Finding the share of Cu replaced by Zn at which Cu (P6_3/mmc) reaches a target lattice parameter c

The aim is to find the share of Cu replaced by Zn at which the lattice parameter c of Cu (P6_3/mmc) equals 8.377 Å to within 0.003 Å. I use SevenNet-0 calculations carried out with SevenNet. Only the settings 0, 2.78, 6.25 and 25 % could be computed, so the answer has to be chosen from among them.

A first calculation at 25 % results in 8.400 Å.

My first result, obtained at one limit of the settings, exceeded the target. With only one direction left to explore, I ran 2.78 % next and obtained 8.356 Å.

Following a straight line through the last two runs, the target should lie near 13.4 %. The nearest available setting, 6.25 %, gives 8.375 Å.

This matches the target of 8.377 Å within the tolerance, so I stopped the search after three runs.